Which of 12 crystals of space group P4/mmm has a formation energy of -0.65 eV/atom, within 0.10 eV/atom? The formation energy is calculated with PBEsol in VASP, one candidate at a time. Earlier calculations give the mean nearest-neighbour distance of each candidate. The table lists these values.

```
candidate    mean nearest-neighbour distance (Å)
KHf2BiO6                                  2.1971
SrIn2Ag                                   3.0824
Rh2WMo                                    2.7207
SrZr3O6                                   2.2010
Fe2Co5Ni2Si                               2.3799
InPbTe2                                   3.1590
Ba2CeWS6                                  2.6500
NaLiTa2O6                                 2.1332
AgIr2W                                    2.7081
Al2Rh                                     2.5303
ScZn2Ge                                   2.7700
Cs2GaAgCl6                                2.6578
```

Earlier work on crystals of space group P4/mmm shows a trend. A larger mean nearest-neighbour distance mostly comes with a higher formation energy. The next candidate is chosen with this in mind.

1. The first candidate is KHf2BiO6. Its formation energy comes out at -2.73 eV/atom.
2. Since the result is too low, ScZn2Ge comes next. Its mean nearest-neighbour distance of 2.7700 Å is larger. The calculation gives -0.46 eV/atom.
3. The last two results suggest, on a straight line, a mean nearest-neighbour distance of about 2.7220 Å. So Rh2WMo comes next, with 2.7207 Å. It gives -0.20 eV/atom.
4. The result for Rh2WMo moved away from the target. This goes against the rule of thumb. So the mean nearest-neighbour distance is not all that counts. The search goes on. Since the result is too high, Al2Rh comes next. Its mean nearest-neighbour distance of 2.5303 Å is smaller. The calculation gives -0.69 eV/atom.

This is the crystal that was looked for. The search took four runs.